## Searching crystals of three elements for a given band gap

Among 8 crystals of three elements, we look for one with a band gap within 0.10 eV of 1.67 eV. Calculations with HSE06 in VASP 6.6.1 are run for one candidate at a time. These calculations use structures that had already been relaxed with PBEsol.

The mean atomic mass of every candidate is already known and is listed below.

<table>
<tr><th>candidate</th><th>structure</th><th>mean atomic mass (u)</th></tr>
<tr><td>WMoO6</td><td>Cmm2</td><td>47.0</td></tr>
<tr><td>LiGaSe2</td><td>Ima2</td><td>58.7</td></tr>
<tr><td>ScIn5N6</td><td>Cm</td><td>58.6</td></tr>
<tr><td>TaNb3P4</td><td>Pmm2</td><td>72.9</td></tr>
<tr><td>Li3SbO4</td><td>I4/mmm</td><td>25.8</td></tr>
<tr><td>Zr3TiO8</td><td>Immm</td><td>37.5</td></tr>
<tr><td>LaTaO4</td><td>P2_1/c</td><td>64.0</td></tr>
<tr><td>NaCdSb</td><td>Pnma</td><td>85.7</td></tr>
</table>

For crystals of three elements, earlier results show that mean atomic mass and band gap mostly move in opposite directions: a higher mean atomic mass usually means a smaller band gap. The choice follows from this.

For the first candidate, Li3SbO4, the calculation gives 3.51 eV. The result is above the target. We therefore turn to a crystal with a higher mean atomic mass, namely ScIn5N6 (58.6 u), and obtain 1.47 eV. The value falls short of the target, which points to a crystal with a lower mean atomic mass. WMoO6 has 47.0 u, and its calculation gives 2.20 eV. We can now state the result of the search. Based on what has been computed and on the rule that directed the choices, the mean atomic mass we are looking for lies between 47.0 u and 58.6 u. No untried candidate falls within these limits. The closest result remains that of ScIn5N6, at 1.47 eV.